Finding a crystal with a given transverse speed of sound among crystals that contain titanium

r2SCAN calculations in the unnamed plane-wave code are run on 12 crystals that contain titanium, one at a time, until one shows a transverse speed of sound of 3.196 km/s within 0.100 km/s. Each candidate's mean nearest-neighbour distance is already available from earlier calculations, as shown here.

| candidate | mean nearest-neighbour distance (Å) |
|---|---|
| TiNbRhMo (F-43m) | 2.7300 |
| ZrTiAl4O10 (Amm2) | 1.8653 |
| TiSiO4 (Cmmm) | 1.8211 |
| TiNb2SiC4 (P3m1) | 1.9972 |
| HfTiC2 (P4/nmm) | 2.1729 |
| HfTiSi2Ge2 (F222) | 2.6298 |
| Ti3SiN2 (Amm2) | 2.0957 |
| TiAlRuW (F-43m) | 2.6895 |
| HfTi2C3 (P-3m1) | 2.2076 |
| TiAl2Ag (I-4m2) | 2.7614 |
| ZrTiC2 (I4_1/amd) | 2.2216 |
| TiAlCu (half-Heusler) | 2.5024 |

Earlier calculations on crystals that contain titanium show mean nearest-neighbour distances and transverse speeds of sound mostly moving in opposite directions: a larger mean nearest-neighbour distance tends to come with a lower transverse speed of sound. The search relies on this.

HfTi2C3 is calculated first and gives 4.891 km/s.

Since the value exceeds the target, we pick TiNbRhMo, with a larger mean nearest-neighbour distance of 2.7300 Å. Its result is 3.235 km/s.

After two runs, TiNbRhMo reaches 3.235 km/s, close enough to 3.196 km/s.